Question: which of the 9 crystals that contain cadmium has a density of states near the Fermi level of 0.483 states/eV per atom, within 0.010 states/eV per atom? I calculate the density of states near the Fermi level with PBE in GPAW 26.7.0, one candidate at a time. The geometries come from an earlier relaxation with r2SCAN.

The mean atomic mass is already known for every candidate:

```
candidate  structure  mean atomic mass (u)
CdO        rock salt                 64.20
MgCd2CuS4       P3m1                 55.11
ZrCd3         I4/mmm                107.11
CdSnO2        P4/nmm                 65.78
HgCdSe2       P4/mmm                117.74
Cd3TeSe2       P-3m1                103.80
CdHgS2        P4/mmm                 94.28
HgCdTe2       P4/mmm                142.05
ZnCdTe2         R-3m                108.25
```

I go by a trend from earlier results for crystals that contain cadmium: the ones with a higher mean atomic mass mostly also have a higher density of states near the Fermi level.

For CdO, the first candidate, the density of states near the Fermi level is 0.040 states/eV per atom. Below target, so I go to HgCdSe2, with a higher mean atomic mass of 117.74 u, and get 0.341 states/eV per atom. The result is too low. Next is HgCdTe2, with a mean atomic mass of 142.05 u, which is higher. It gives 0.491 states/eV per atom. That is the one. I stop here.